### Finding the biaxial strain in the (010) plane at which Sb2Se3 (Pnma) reaches a target density

Target: a density of 5.85 g/cm³ for Sb2Se3 (Pnma), with a tolerance of 0.01 g/cm³. We vary the biaxial strain in the (010) plane and calculate each case with r2SCAN+D3(BJ) in the unnamed plane-wave code. The available runs are at -3, -2, -1 and 0 % only.

The first run, at 0 %, gives 5.76 g/cm³.

We are too low at the moment. We know that stretching a crystal usually lowers its density. That points to -1 %, which gives 5.85 g/cm³. That is within the tolerance, so the search stops here.